Which of 10 crystals that contain zinc has an elastic constant C12 of 47.56 GPa, within 3.00 GPa? The elastic constant C12 is calculated with SevenNet-l3i5 in SevenNet 0.13.0, one candidate at a time. The volume per atom of each candidate, known from earlier calculations:

| candidate | volume per atom (Å³) |
|---|---|
| ZnPbTe2 (P3m1) | 37.05 |
| NbZn3 (Cu3Au type) | 15.39 |
| ZnCd2S3 (I-4m2) | 24.05 |
| Zn5Cd2SeS6 (R3m) | 22.27 |
| Mn3ZnCd2Te6 (P312) | 26.00 |
| Zn2TeSe (P-4m2) | 26.53 |
| MgZn2SnO4 (P3m1) | 13.94 |
| Mg2Zn3O5 (R3m) | 12.35 |
| ZnS (rock salt) | 16.76 |
| MgZn2Se3 (I-4m2) | 24.76 |

Among crystals that contain zinc, a larger volume per atom has mostly gone with a lower elastic constant C12 in earlier results, and the choice follows this.

The first candidate is Mg2Zn3O5. Its elastic constant C12 comes out at 96.12 GPa. Above the target. A larger volume per atom is tried with ZnCd2S3 (24.05 Å³), which gives 34.80 GPa. A linear estimate gives a volume per atom of about 21.62 Å³. The closest remaining candidate is Zn5Cd2SeS6, at 22.27 Å³, with 45.01 GPa. That matches the target of 47.56 GPa, so this is the crystal sought. The search ends after three runs.